### Finding a crystal with a given shear modulus among crystals that contain tin

Which of 12 crystals that contain tin has a shear modulus of 16.86 GPa, within 2.00 GPa? We calculate the shear modulus for one candidate at a time, with PET-OMat-S in UPET 0.3.1. Earlier work gives us the mean nearest-neighbour distance for all candidates. The table collects them.

| candidate | structure | mean nearest-neighbour distance (Å) |
|---|---|---|
| CoCu4AgSn2 | R3m | 2.6047 |
| NiAg2Sn | Pm | 2.7165 |
| NiSnP2O8 | C2/m | 1.6209 |
| LaYRh6Sn4 | P6/mmm | 2.7725 |
| InAuSn2 | P-3m1 | 2.9319 |
| SrAlSn | P-6m2 | 2.9627 |
| Si3Sn | P3m1 | 2.4360 |
| ZrFe2Sn2 | I4/mmm | 2.7113 |
| CoNiSn2 | P4/mmm | 2.7440 |
| Ge4Sn5C | Imm2 | 2.5046 |
| Zn2SiSnN4 | Pc | 1.8747 |
| Cd2SnS3 | P-3m1 | 2.7921 |

For crystals that contain tin, earlier results link the two properties: when the mean nearest-neighbour distance is larger, the shear modulus is mostly lower. We choose candidates with this in mind.

We start with InAuSn2. The result is 6.76 GPa.

This is too low. So we pick a crystal with a smaller mean nearest-neighbour distance: CoNiSn2, with 2.7440 Å. It gives 8.04 GPa.

The result lies below the target. The next candidate needs a smaller mean nearest-neighbour distance. We take CoCu4AgSn2 (2.6047 Å) and get 16.14 GPa.

This is within the tolerance of the target, and the search stops after three runs.